We want the share of O replaced by S at which Ca3SiO (Imma) has a lattice parameter b of 9.7207 Å. A tolerance of 0.0100 Å is allowed. The runs use PET-OMat-S in UPET 0.3.1. Only 0, 8.33, 12.5 and 25 % can be used as settings.

We start at 12.5 %. The result is 9.5659 Å.

The value is too low. We do not yet know the direction, so we try 8.33 %. This gives 9.5244 Å.

From the last two runs, a linear estimate gives about 28.1 %. The closest setting we can use is 25 %. This gives 9.7157 Å.

This meets the target of 9.7207 Å. The search took three runs.